This search seeks the strain along [100] under uniaxial stress at which the band gap of Al2SbAs (P-4m2) equals 1.20 eV within 0.01 eV, computed with HSE06 in VASP 6.6.1. Before these calculations, each structure was relaxed with PBEsol. The accessible settings are restricted to -3, -2, -1 and 0 %.

We begin at 0 % and obtain 1.41 eV.
The first run, at an extreme setting, gave a value too high, so only settings on one side remain. -1 % is next and gives 1.36 eV.
The last step did not go far enough. The next run, at -2 %, gives 1.29 eV.
The linear estimate is about -3.3 %. Its nearest available setting, -3 %, returns 1.20 eV.
With this result within tolerance, the search for 1.20 eV ends.